# Searching among crystals that contain tungsten for a target mean nearest-neighbour distance

Among 13 crystals that contain tungsten, one is sought with a mean nearest-neighbour distance of 2.322 Å, within 0.020 Å. Since each mean nearest-neighbour distance must be calculated with optB88-vdW in SIESTA, the candidates are taken one by one.

The candidates and their known mean atomic mass are as follows.

| candidate | mean atomic mass (u) |
|---|---|
| WMoSe4 (P-6m2) | 99 |
| WMoS4 (P-6m2) | 68 |
| W3Te2Se4 (P3m1) | 125 |
| Ba2MgWO6 (Fm-3m) | 58 |
| W2Se3S (Pmm2) | 106 |
| Ta3W3C5 (Cm) | 105 |
| WMoO4 (P-6m2) | 57 |
| WSeO (P-6m2) | 93 |
| Re2W2Te7Se (Pm) | 143 |
| W3Te4S2 (P1) | 125 |
| WMoTe4 (P-6m2) | 132 |
| WSO (P-6m2) | 77 |
| TaWTe4 (P-6m2) | 146 |

Among crystals that contain tungsten, a higher mean atomic mass has mostly been found together with a larger mean nearest-neighbour distance in earlier results. The search makes use of this.

The search opens with Re2W2Te7Se. Its mean nearest-neighbour distance is 2.720 Å.

This is too high, so a crystal with a lower mean atomic mass is chosen next: WSeO, with a mean atomic mass of 93 u. It gives 2.336 Å.

The result falls within the tolerance, and the search among the crystals stops here after two runs.